The task is to find the biaxial strain in the (001) plane at which the density of MgO (rock salt) reaches 3.55 g/cm³, within 0.01 g/cm³. This is determined by calculations with rigid-ion Morse in LAMMPS 22 Jul 2025. Settings other than -2.4, -1.6, -0.8 and 0 % cannot be run.

At 0 %, the calculated value is 3.51 g/cm³. Stretching a crystal usually lowers its density, and the value so far is too low. The next run accordingly uses -1.6 % and yields 3.58 g/cm³. A straight line through the last two runs reaches the target at about -0.91 %. The nearest available setting is -0.8 %, which gives 3.55 g/cm³. The result is within the tolerance, so no further runs are needed. Total: three runs.